Calculations with r2SCAN in VASP 6.6.1 were used to find the biaxial strain in the (001) plane giving AlGa4InAs6 (Cm) a band gap of 1.03 eV, within 0.03 eV. The crystal structures had been relaxed with PBEsol beforehand. Only the settings 0, +1.2, +2.4 and +3.6 % were available for the runs.

A first run at +1.2 % gave 0.83 eV. Too low so far. One run alone could not show the direction, and a second was made at +3.6 %, with 0.46 eV. A linear estimate from the last two runs put the target at about -0.1 %. The run was made at 0 %, the nearest available, and gave 1.02 eV. This was close enough to 1.03 eV, and the search was closed after three runs.